## Strain along [1-100] under uniaxial stress required for a given band gap of GaIn3Se4 (P3m1)

Question: at which strain along [1-100] under uniaxial stress does the band gap of GaIn3Se4 (P3m1) reach 0.441 eV, within 0.010 eV? Calculations with PBE+D3(BJ) in VASP are used to answer it. Only the settings -2, -1, 0, +1 and +2 % are accessible to the calculations.

A first calculation at 0 % gives 0.319 eV.

Below target. To find the direction, the next run is made at -2 %, which gives 0.438 eV. With this result inside the tolerance of the target, the search is complete.